The question is which biaxial strain in the (0001) plane gives W2Te2SeS (P3m1) a band gap of 0.49 eV, within a tolerance of 0.01 eV. Each step is a calculation with rev-vdW-DF2, carried out in VASP. Runs are available at -3, -1.5, 0 and +1.5 % and at no other settings.

The search begins at +1.5 %, where the result is 0.32 eV. The search began at the edge of the range, where the result turned out too low. That narrowed the options to settings on one side only, and the following run, with 0 %, gives 0.44 eV. Heading the right way but not yet far enough, the search pushes on to −1.5 %, where the result is 0.49 eV. The result sits close enough to the target to count as a hit, and the search finishes after three runs.